Searching films that contain oxygen for a given minimum direct gap

This section looks for one among 8 films that contain oxygen with a minimum direct gap of 2.02 eV, within 0.10 eV. Candidates are calculated one at a time with PBE in VASP.

The table below lists the mean nearest-neighbour distance of each candidate. These values come from earlier calculations.

| candidate | crystal structure | film | mean nearest-neighbour distance (Å) |
|---|---|---|---|
| MgBe3O4(010) | Cm | 7.1 Å | 1.636 |
| Li2TaSbO6(11-20) | R-3 | 10.4 Å | 1.942 |
| MgSiO3(11-20) | R-3 | 9.6 Å | 1.792 |
| Y2Te2O(11-20) | P-6m2 | 6.0 Å | 2.599 |
| CuScO2(11-20) | P6_3/mmc | 4.9 Å | 1.894 |
| Ti3S2O4(001) | – | 7 Å, S at the surface | 2.031 |
| YAl2GaO6(0001) | – | 9 Å, Y at the surface | 1.899 |
| Mg3Zn2Cd3O8(100) | – | 8 Å, Cd at the surface | 2.122 |

Earlier results for films that contain oxygen show that those with a larger mean nearest-neighbour distance mostly have a smaller minimum direct gap. This guides the choice. YAl2GaO6(0001) is the first candidate. Its minimum direct gap is 1.34 eV. This lies below the target. A crystal with a smaller mean nearest-neighbour distance is tried next: MgSiO3(11-20), at 1.792 Å. The result is 3.50 eV. On a straight line through the last two points, the target lies at a mean nearest-neighbour distance of about 1.865 Å. CuScO2(11-20), with 1.894 Å, is nearest among those left. Its result is 1.98 eV. This is the crystal that was looked for. The search ends here.